The aim was to find the biaxial strain in the (001) plane at which the bulk modulus of AlBN2 (Cm) reached 200.7 GPa, within 1.0 GPa. This was determined by calculations with rev-vdW-DF2 in Quantum ESPRESSO. Runs were possible only at the following settings: -1, -0.5, 0, +0.5 and +1 %.

The search began at 0 %, where the result was 215.0 GPa.

This was higher than the target. A single result did not show in which direction to move, so the calculation was repeated at +0.5 %, which gave 207.7 GPa.

A linear estimate put the target at approximately +0.98 %. The closest setting that could be used was +1 %, where the result was 200.6 GPa.

This value satisfied the tolerance set for the target, and the search finished after three runs in total.